Finding the biaxial strain in the (001) plane at which BaPd2BiSb (Pmm2) reaches a target volume per atom

We sought the biaxial strain in the (001) plane at which the volume per atom of BaPd2BiSb (Pmm2) reaches 25.765 Å³, within 0.050 Å³, using PBE calculations in the unnamed plane-wave code. Within this study, runs can be made at -2.4, -1.2, 0, +1.2 and +2.4 % and at no other setting.

Starting from 0 %, we obtain 26.050 Å³.

At this stage the result was too high. It is known that stretching a crystal usually gives it more volume, so −1.2 % was chosen next, giving 25.783 Å³. No further settings were tried, as this value falls within the tolerance. The search thus required two runs.